At which biaxial strain in the (0001) plane does the density of Ni2TeS (R3m) reach 7.085 g/cm³, within 0.007 g/cm³? Calculations with PBE+D3(BJ) in VASP 6.6.1 should answer this. Only a fixed set of settings can be run here: -3.6, -2.4, -1.2 and 0 %.

The first run, at 0 %, gives 6.939 g/cm³. So far the result is too low. We know that stretching a crystal usually lowers its density. That points to -1.2 %, which gives 6.992 g/cm³.

The last two runs, joined by a straight line, point to about -3.3 %. So the next run is at -3.6 %, the nearest setting available, and it gives 7.088 g/cm³. That is within the tolerance, so the search stops here.